This entry seeks, among 11 crystals of two elements, one with a density of 7.252 g/cm³, within 0.200 g/cm³. The density is calculated for one candidate at a time with PBEsol in VASP 6.6.1.

The mean atomic mass of each candidate is already known:

| candidate | mean atomic mass (u) |
|---|---|
| Cu3Sn (Fm-3m) | 77.34 |
| Bi2Te3 (P1) | 160.15 |
| SnO (NiAs type) | 67.35 |
| ZrNi (Cmcm) | 74.96 |
| MgSe2 (rutile) | 60.75 |
| AlPt3 (Cu3Au type) | 153.06 |
| Zn15Ni4 (P-1) | 63.97 |
| NaLa3 (Cu3Au type) | 109.93 |
| La2O3 (P6/mmm) | 65.16 |
| Al3Ag (Cu3Au type) | 47.20 |
| Sr3Ca (Fm-3m) | 75.73 |

In earlier results for crystals of two elements, crystals whose mean atomic mass is higher mostly had a higher density. The search follows this rule within the family.

For ZrNi, the first candidate, the calculation gives 7.702 g/cm³. Since the result exceeds the target, La2O3 follows, its mean atomic mass being lower at 65.16 u. The result is 4.844 g/cm³. Since the result falls short of the target, SnO follows, its mean atomic mass being higher at 67.35 u. The result is 7.193 g/cm³. That value meets the target of 7.252 g/cm³, so this crystal is the one looked for.